We searched among 12 antimony-doped crystals for one with a substitution energy of 1.17 eV, within 0.20 eV, calculating the substitution energy with PET-OMat-S in UPET 0.3.1 for one candidate at a time. The following table gives, for each candidate, the distance to the site's neighbours known from earlier calculations.

```
candidate  crystal structure                                                               defect  mean distance to neighbours (Å)
HgTe             zinc blende                                           Sb-doped, cell of 32 atoms                            3.021
SiO2                P4_32_12                                           Sb-doped, cell of 24 atoms                            1.993
MgSnO3                   R-3                                           Sb-doped, cell of 40 atoms                            2.293
SrTe               rock salt                                           Sb-doped, cell of 32 atoms                            3.299
Zn6TeSeS4               P3m1                                           Sb-doped, cell of 48 atoms                            2.583
TaNbC2                 P-6m2                                           Sb-doped, cell of 36 atoms                            2.482
NbMoCN                   R3m                                           Sb-doped, cell of 28 atoms                            2.267
Zr2SiGeO8              P-4m2                                           Sb-doped, cell of 24 atoms                            1.983
GeSnTeS                  R3m                                           Sb-doped, cell of 28 atoms                            2.782
Zn3CdSO3                  Pm  Sb-doped, +1.5% biaxial strain in the (001) plane, cell of 32 atoms                            2.365
MgCu4Sn                F-43m                                           Sb-doped, cell of 24 atoms                            2.986
TiSi                    Cmmm                                           Sb-doped, cell of 32 atoms                            2.899
```

Earlier results for antimony-doped crystals show that those with a larger distance to the site's neighbours mostly have a lower substitution energy, and this trend guided the choice among the candidates.

1. For the first candidate, Sb-doped HgTe, we obtain a substitution energy of 0.82 eV.
2. This is below the target, so we turned to a crystal with a smaller distance to the site's neighbours, namely Sb-doped MgCu4Sn (2.986 Å), which gives 0.32 eV.
3. Unexpectedly in light of the rule of thumb, Sb-doped MgCu4Sn brings the value further from the target, implying that more than the distance to the site's neighbours is involved. We then continued the search. As the value lies below the target, the search continued with Sb-doped GeSnTeS, which has a smaller distance to the site's neighbours of 2.782 Å and gives 0.68 eV.
4. A straight line through the last two results puts the target at a distance to the site's neighbours of about 2.504 Å. Of those left, Sb-doped TaNbC2 comes nearest (2.482 Å), and it gives 3.88 eV.
5. A straight line through the last two results puts the target at a distance to the site's neighbours of about 2.736 Å. Of the candidates left, Sb-doped Zn6TeSeS4 comes nearest, with 2.583 Å. It gives 1.13 eV.

This crystal is therefore the one sought, and the search ended after five runs.